Determination of the biaxial strain in the (11-20) plane at which GaAlN2 (P3m1) attains a target effective hole mass

It was to be determined at which biaxial strain in the (11-20) plane the effective hole mass of GaAlN2 (P3m1) comes to 0.72 mₑ within 0.01 mₑ. Calculations were performed with SIESTA at the PBEsol+D3 level. Prior to these calculations, the structures were relaxed with PBEsol. No runs can be carried out except at -1, 0, +1 and +2 %.

Initially, +1 % was used, and 0.56 mₑ was obtained. With the value below the target and only one run available, a second point was required. At 0 %, 0.68 mₑ was obtained.

The direction of the last step was correct, but a larger change was required. At -1 %, 0.72 mₑ was obtained. This lies within the tolerance, and the search is ended.

All runs described above are listed in the table below in the order in which they were performed.

```
strain (%),hole mass (mₑ)
1,0.56
0,0.68
-1,0.72
```